Sought: one of 14 crystals that contain oxygen with a bulk modulus of 174.0 GPa, within 6.0 GPa. Candidates are calculated one at a time with PBEsol in GPAW 26.7.0. The table gives the formation energy of every candidate from earlier calculations.

```
candidate                  formation energy (eV/atom)
BaVO3 (cubic perovskite)                        -2.74
NaSbO3 (P4/mbm)                                 -1.60
Sr2CaPbO (P4/mmm)                               -1.54
SrPbO3 (cubic perovskite)                       -1.68
Ba3PbO (Pm-3m)                                  -1.42
Ge2SnO6 (C2)                                    -1.55
MgSc4ZnO8 (F-43m)                               -3.17
BSbO4 (I-4)                                     -1.68
InPO4 (I4_1/amd)                                -2.01
BaSrTe2O6 (Pm)                                  -2.00
BaSrZrTiO6 (F-43m)                              -3.28
Na2TaNbO6 (P4/mmm)                              -2.61
Sr2InPO6 (Fm-3m)                                -2.36
CaZrSeO2 (P4/mmm)                               -2.54
```

Within crystals that contain oxygen, earlier results show formation energy and bulk modulus mostly moving in opposite directions, a higher formation energy with a lower bulk modulus. This guides the search. For CaZrSeO2, the first candidate, the bulk modulus is 109.7 GPa. The result lies below the target, so BaSrZrTiO6 is tried next, as its formation energy is lower (-3.28 eV/atom). It gives 173.4 GPa. This meets the target within the tolerance, so the search ends here with this crystal.